The question to be answered is which of 11 crystals of three elements has an effective hole mass of 1.430 mₑ, within 0.050 mₑ. The effective hole mass is calculated for one candidate at a time with PBE in Quantum ESPRESSO.

The minimum direct gap of each candidate is known from earlier calculations and is listed in the table below.

```
candidate         minimum direct gap (eV)
MgZn4O5 (I-4m2)                       1.1
Zr2SiN4 (I-42d)                       1.6
TaCuN2 (R-3m)                         0.8
Cu3I2Br (Imm2)                        0.8
SrMg2As2 (P-3m1)                      1.5
Sc7InN8 (C2/m)                        0.5
Al4As3P (Amm2)                        1.4
Al5AsP4 (R3m)                         2.3
AlIn5P6 (P3m1)                        0.7
CsK3Cl4 (R-3m)                        4.9
CsNaCl2 (R-3m)                        4.6
```

For crystals of three elements, earlier results indicate that the effective hole mass is mostly larger where the minimum direct gap is larger. This trend is used in choosing the next candidate. The first candidate is TaCuN2, and its effective hole mass is found to be 0.338 mₑ. The value lies below the target. A candidate with a larger minimum direct gap is therefore needed, and CsNaCl2, with 4.6 eV, is calculated, giving 1.417 mₑ. The crystal sought has thus been found, after two runs.